## Finding the biaxial strain in the (001) plane that sets the density of SrSi2 (I4_1/amd)

Target: a density of 3.508 g/cm³ for SrSi2 (I4_1/amd), within 0.006 g/cm³. Setting: biaxial strain in the (001) plane. Method: PBE in VASP. Calculations are available only at -0.75, 0, +0.75 and +1.5 %.

At +0.75 %, the result is 3.419 g/cm³. So far the value is too low. The next setting is -0.75 %, chosen because stretching a crystal usually lowers its density. It gives 3.505 g/cm³. It matches the target of 3.508 g/cm³ within the tolerance. No further runs are needed.